The aim is to find which of 8 crystals that contain tantalum has a shear modulus of 181.6 GPa, within 4.0 GPa. The shear modulus is calculated for one candidate at a time, with PET-OMAD-S in UPET 0.3.1.

The candidates are listed below together with their formation energy. Each value is taken from earlier calculations.

```
candidate          formation energy (eV/atom)
Ta2WCN2 (Amm2)                        -0.8184
TaSi3Ge3C (P3m1)                       0.1875
TiTa4Ru5 (P4/mmm)                     -0.3976
TaWMo2 (Cmm2)                         -0.0414
TaNbCS (Imm2)                         -0.7565
TaReMoP3 (P-6)                        -0.6938
Ta3Nb (P2/m)                           0.0003
ZrTa4C5 (Immm)                        -0.7666
```

Among crystals that contain tantalum, a higher formation energy mostly goes with a lower shear modulus, as earlier results show. The search uses this to choose the next candidate.

The first candidate is TaNbCS. Its shear modulus comes out as 141.8 GPa. Since the result is too low, Ta2WCN2 is chosen next for its lower formation energy of -0.8184 eV/atom. It yields 182.5 GPa. The target was 181.6 GPa, and this result lies within the tolerance. This crystal is therefore the one that was sought.